The lattice parameter a of Ga2TeS (P4/mmm) is to reach 3.92 Å, within 0.01 Å, by choice of the pressure. Runs use PBEsol in SIESTA. Runs are possible only at the following settings: 0, 1, 2 and 4 GPa.

The first run, at 0 GPa, gives 3.95 Å.

The current value is too high. It is known that pressure usually shortens the lattice parameters. The next setting is therefore 2 GPa, giving 3.90 Å.

By a straight line through the last two runs, the target lies near 1.2 GPa. At 1 GPa, the nearest available setting, the result is 3.93 Å.

This is within the tolerance. The search is complete after three runs.